A basal-plane product of resistivity and mean free path of 7.79 ×10⁻¹⁶ Ω m², within 0.01 ×10⁻¹⁶ Ω m², is targeted for Sn (I4_1/amd) by varying the biaxial strain in the (001) plane. All runs were made in the unnamed code with PBEsol. It should be kept in mind that calculations are possible at 0, +0.8, +1.6 and +2.4 % and at no other settings.

At 0 %, a value of 7.85 ×10⁻¹⁶ Ω m² is obtained. The first run was made at an extreme of the available settings, and its result was too high. Only settings on one side therefore remain, so +1.6 % was tried next. This gave 7.79 ×10⁻¹⁶ Ω m². The target of 7.79 ×10⁻¹⁶ Ω m² is thus met within tolerance, and the search stops here.